Which of 10 crystals that contain zinc has an elastic constant C33 of 61.7 GPa, within 7.0 GPa? To answer this, the elastic constant C33 was calculated one candidate at a time using PBEsol+D3(BJ) in SIESTA 5.4.2. For each of the candidates, the formation energy had already been calculated previously, and the values are listed below.

| candidate | formation energy (eV/atom) |
|---|---|
| Zn5Te2S3 (I-4m2) | -0.48 |
| Zn4CdSe3S2 (I-4m2) | -0.59 |
| ZnHgSe2 (P-4m2) | -0.32 |
| Zn2PBr (P3m1) | -0.25 |
| MgZnSe2 (P6_3mc) | -0.84 |
| ZnSnO3 (R32) | -1.65 |
| ZnAlAsSe (R3m) | -0.45 |
| MgZnSe2 (P3m1) | -0.84 |
| Ca2ZnN2 (I4/mmm) | -1.12 |
| Zn2HgTe2Se (I-4m2) | -0.18 |

Among crystals that contain zinc, previous results suggest that when the formation energy is higher, the elastic constant C33 is mostly lower, so this relation was used to select candidates.

1. I started with MgZnSe2 (P3m1), and its elastic constant C33 comes out as 93.9 GPa.
2. Because the last result is too high, Zn4CdSe3S2 was taken next, as its formation energy of -0.59 eV/atom is higher, and the calculation gives 99.9 GPa.
3. This does not fit the rule of thumb, since the result for Zn4CdSe3S2 is further from the target, which means that more than the formation energy is involved, and the search continues. Because the last result is too high, Zn2PBr was taken next, as its formation energy of -0.25 eV/atom is higher, and the calculation gives 65.0 GPa.

Since this result lies within the tolerance, this crystal is the one being looked for, and the search was complete after three runs.